This section describes how I searched for the pressure at which the lattice parameter a of CoB (Pnma) equals 5.0518 Å within 0.0060 Å, with calculations at the r2SCAN level in VASP. Only 0, 5, 10 and 20 GPa can be used as settings.

At 0 GPa, the first calculation yields 5.1162 Å. The value so far is too high. Since pressure usually shortens the lattice parameters, I moved to 5 GPa, which gave 5.0843 Å. A linear estimate from the last two points gives about 10.1 GPa, so I chose the nearest available setting, 10 GPa. This yields 5.0548 Å. This falls within the tolerance, which ends the search after three runs.